The aim here is to find the pressure at which the density of YGaIn2N4 (Pm) reaches 5.966 g/cm³, within 0.020 g/cm³. Calculations with MACE-MPA-0 in MACE 0.3.16 provide the answer. Because runs can only be performed at 0, 1.5, 3 and 6 GPa, the question comes down to choosing among these settings.

Starting at 3 GPa, the calculation returns 6.116 g/cm³. It is known that pressure raises the density. Since the value found so far is too high, the search shifts accordingly to 0 GPa, where the result is 5.957 g/cm³. With that, the target of 5.966 g/cm³ is met within the tolerance, and two runs turned out to be enough. Between the runs, the value would hit exactly 5.966 g/cm³ at about 0.17 GPa.